The biaxial strain in its plane is to be found at which Zr3Hf2S10 (single layer) has an electron affinity of 4.861 eV, within 0.010 eV. Calculations are done with HSE06@PBE in GPAW 26.7.0. Relaxation of the structures was done earlier, with PBE, a different method. The available settings are limited to -2.4, -1.2, 0, +1.2 and +2.4 %.

A first run at +1.2 % gives 4.719 eV. This is too low. With one run, the direction is not yet known, so a second run is made at -1.2 %, giving 4.858 eV. At -1.2 %, 4.858 eV is obtained, which meets the target of 4.861 eV. This took two runs in all.